Target lattice parameter a for Li3PS4 (I-42m): scan of share of S replaced by Se

Calculations with PBE in GPAW determine the share of S replaced by Se that brings the lattice parameter a of Li3PS4 (I-42m) to 5.6982 Å within 0.0200 Å. Calculations can be run at 0, 25, 50, 75 and 100 % and at no other settings.

The first run, at 0 %, gives 5.5942 Å.

25 % is tried next, as the first run, made at the outermost setting, came out too low and left settings on one side only. Result: 5.6889 Å. That matches 5.6982 Å within tolerance, and the search stops here, after two runs.